**Searching crystals that contain arsenic for a given maximum atomic spin moment**

The aim is to find, among 12 crystals that contain arsenic, one with a maximum atomic spin moment of 2.9 μB, within 0.1 μB. Candidates are calculated one by one with PBE in VASP 6.6.1. Atomic positions and cells were first relaxed with PBEsol.

The table lists the density of states near the Fermi level of each candidate, taken from earlier calculations.

<table>
<tr><th>candidate</th><th>DOS within 0.2 eV of the Fermi level (states/eV per atom)</th></tr>
<tr><td>MnRuAs (P-62m)</td><td>0.492</td></tr>
<tr><td>CaMnAsBr (Pmm2)</td><td>0.231</td></tr>
<tr><td>KMnRuAs2 (I-4m2)</td><td>0.473</td></tr>
<tr><td>CsFe2As2 (I4/mmm)</td><td>0.787</td></tr>
<tr><td>Ni8AsC (P4/mmm)</td><td>1.352</td></tr>
<tr><td>VMnAs (P4/nmm)</td><td>1.078</td></tr>
<tr><td>KFe2As2 (I4/mmm)</td><td>0.806</td></tr>
<tr><td>KMnIrAs2 (I-4m2)</td><td>0.350</td></tr>
<tr><td>RbFe2As2 (I4/mmm)</td><td>0.789</td></tr>
<tr><td>MnAs (Pnma)</td><td>0.561</td></tr>
<tr><td>MnCrAsP (P3m1)</td><td>0.780</td></tr>
<tr><td>CsSrFe4As4 (C2/m)</td><td>0.760</td></tr>
</table>

Earlier results for crystals that contain arsenic suggest that a higher density of states near the Fermi level usually comes with a smaller maximum atomic spin moment. The search uses this.

Starting with Ni8AsC gives 0.7 μB. The last result is too low. A lower density of states near the Fermi level points to CsSrFe4As4 (0.760 states/eV per atom), which gives 1.4 μB. Since the value is too low, KMnIrAs2 is tried next for its lower density of states near the Fermi level of 0.350 states/eV per atom. It gives 2.4 μB. That is too low, so the next candidate has a lower density of states near the Fermi level: CaMnAsBr, at 0.231 states/eV per atom. It gives 4.3 μB. The search ends here without a match. Going by the results so far and the search rule, the wanted crystal should have a density of states near the Fermi level between 0.231 states/eV per atom and 0.350 states/eV per atom. None of the untried candidates falls in that range. The closest result was that of KMnIrAs2, at 2.4 μB.